For In2Ag (I4/mcm), the biaxial strain in the (001) plane is varied until the in-plane stress comes within 0.10 GPa of 0.65 GPa, with each setting calculated in the unnamed plane-wave code at the PBEsol level. Calculations can be performed only at -1, -0.5, +0.5 and +1 %.

The search is started at −0.5 %, where −0.69 GPa is found. The next setting is +1 %, since the value so far is too low and more stretching needs more tensile stress. The run with +1 % returns 1.15 GPa. The last two runs are joined by a straight line, which meets the target at roughly +0.59 %. A run at +0.5 %, the nearest available setting, yields 0.62 GPa. With this result inside the tolerance, the search is complete after three runs.